The task is to find which of 12 crystals of space group P4/m has a mean nearest-neighbour distance of 2.11 Å, within 0.03 Å. We calculate the mean nearest-neighbour distance one candidate at a time with SevenNet-0 in SevenNet 0.13.0.

The table below lists the known mean atomic mass of each candidate.

| candidate | mean atomic mass (u) |
|---|---|
| MnFeMo4B4 | 53.8 |
| Ni4CuSn5 | 89.2 |
| In5Ni4Cu | 87.2 |
| Al5Co4Ni | 42.9 |
| Rb4BrClF2 | 61.9 |
| Sr2HfTiO6 | 49.8 |
| LaCeB4C4 | 37.0 |
| Cs2CdSnI6 | 125.8 |
| Li2NbBiO6 | 41.2 |
| Al5Ni4Cu | 43.3 |
| La4InSi4Sn | 90.2 |
| Sr2HfSnO6 | 56.8 |

The choice draws on earlier results for crystals of space group P4/m: where the mean atomic mass is higher, the mean nearest-neighbour distance is mostly larger as well.

1. Starting with Rb4BrClF2, we obtain 2.94 Å.
2. Above target. Next comes LaCeB4C4, with a lower mean atomic mass (37.0 u), and the result is 1.79 Å.
3. Fitting a straight line to the last two points gives a mean atomic mass of roughly 43.9 u. Of the remaining crystals, Al5Ni4Cu comes closest at 43.3 u. It yields 2.50 Å.
4. A straight line through the last two results puts the target at a mean atomic mass of about 39.8 u. The closest remaining candidate is Li2NbBiO6, at 41.2 u, and it gives 2.10 Å.

This crystal fits the target of 2.11 Å, and the search stops here.